# Search over biaxial strain in the (0001) plane for a wanted density of CoNiO2 (R-3m)

Calculations with r2SCAN-L in VASP were used to find the biaxial strain in the (0001) plane at which CoNiO2 (R-3m) has a density of 6.37 g/cm³, within 0.02 g/cm³. Only 0, +1.2, +2.4 and +3.6 % are available as settings for these runs.

At 0 %, the first run gave 6.50 g/cm³. So far the value is too high. The next setting, +2.4 %, was picked on the side indicated by the fact that stretching a crystal usually lowers its density, and it gave 6.27 g/cm³. A straight line through the last two results gives about +1.4 % for the target. The nearest available setting is +1.2 %, which gave 6.38 g/cm³. At +1.2 %, the value of 6.38 g/cm³ meets the target. The search took three runs.